Search among crystals of space group P6_3/mmc for a target band gap

Which of 13 crystals of space group P6_3/mmc has a band gap of 4.1 eV, within 0.3 eV? We calculate the band gap for one candidate at a time, with r2SCAN+rVV10 in the unnamed code. The mean atomic mass is available for all candidates:

```
candidate,mean atomic mass (u)
Be3N2,11.0
KF,29.0
InSe,96.9
WS2,82.7
GaS,50.9
BaF2,58.4
Ag,107.9
MgO,20.2
BN,12.4
Ni,58.7
MoTe2,117.0
Hf2S,129.7
LaF3,49.0
```

The choice is guided by earlier results for crystals of space group P6_3/mmc: there, a higher mean atomic mass mostly means a smaller band gap. Hf2S comes first and gives 0.0 eV. Too low. We move to a lower mean atomic mass and take Ni (58.7 u), which gives 0.0 eV. The value falls short, so we choose a lower mean atomic mass. Be3N2, with 11.0 u, gives 4.0 eV. This crystal is therefore the one looked for. Search complete after three runs.